Target: a density of 2.524 g/cm³ for C4S3N5 (P-1), within 0.020 g/cm³. Setting varied: pressure. Method: r2SCAN+D3(BJ) in the unnamed code. The data set covers 0, 1, 2 and 4 GPa and no other settings.

The first run, at 0 GPa, gives 2.192 g/cm³.

The value so far is too low. Since pressure raises the density, the next run uses 1 GPa. It gives 2.311 g/cm³.

A linear estimate places the target at about 2.8 GPa. So the next run is at 2 GPa, which gives 2.399 g/cm³.

The last two runs give a linear estimate of about 3.4 GPa. The next run is at 4 GPa, the nearest available setting. It gives 2.534 g/cm³.

The target is met at 4 GPa, with 2.534 g/cm³, after four runs.

All runs from this search are listed below in the order they were made.

```json
[
  {"pressure (GPa)": 0, "density (g/cm³)": 2.192},
  {"pressure (GPa)": 1, "density (g/cm³)": 2.311},
  {"pressure (GPa)": 2, "density (g/cm³)": 2.399},
  {"pressure (GPa)": 4, "density (g/cm³)": 2.534}
]
```